Selecting among crystals that contain thallium by their densities

Using UPET at the PET-MAD-S 1.6 level, I search 11 crystals that contain thallium for a density of 7.32 g/cm³, with a tolerance of 0.30 g/cm³, calculating one candidate at a time.

The following table lists the mean atomic mass of all candidates, which is known beforehand.

| candidate | structure | mean atomic mass (u) |
|---|---|---|
| VTlF8 | Amm2 | 40.7 |
| Lu2ScTl9 | P-3m1 | 186.2 |
| NbTlGeC | R3m | 95.5 |
| Tl2SnF6 | Fm-3m | 71.3 |
| Y3TlSi | Pm-3m | 99.8 |
| Ga4Tl4TeSe6S | Amm2 | 108.1 |
| Lu2TlAg | Heusler | 165.5 |
| InTl | Imma | 159.6 |
| Tl2CuPb2O6 | I4/mmm | 89.3 |
| NaTl | Fd-3m | 113.7 |
| Al2Tl2SbAsP2 | Pm | 90.2 |

For crystals that contain thallium, earlier results indicate that the density is mostly higher where the mean atomic mass is higher. This guides my choice.

1. I begin with Lu2TlAg and find a density of 11.68 g/cm³.
2. The value lies above the target, so I select Al2Tl2SbAsP2, with a lower mean atomic mass of 90.2 u. I find 5.63 g/cm³.
3. Following a straight line through the last two results, the target should lie near a mean atomic mass of 111.2 u. The closest remaining candidate, NaTl at 113.7 u, gives 7.19 g/cm³.

This crystal is the one sought, as its value is close enough to 7.32 g/cm³ to meet the tolerance.